**Dependence of the minimum direct gap of SiO2 (P6_222) on strain along [0001] under uniaxial stress**

The question is which strain along [0001] under uniaxial stress gives SiO2 (P6_222) a minimum direct gap of 5.843 eV, allowing 0.005 eV. It is settled by PW91 calculations in Quantum ESPRESSO 7.5. Relaxed structures served as input, obtained beforehand with PBE. Runs exist for -2.25, -1.5, -0.75 and 0 % only.

Starting at 0 % yields 5.804 eV. Too low a value at the very first setting, which lies at one end of the range, leaves settings on one side only. Of these, -1.5 % is tried next and gives 5.873 eV. A straight line through the last two runs reaches the target at about -0.85 %. The nearest available setting is -0.75 %, which gives 5.840 eV. With that, the result lies within the tolerance, and the search stops after three runs.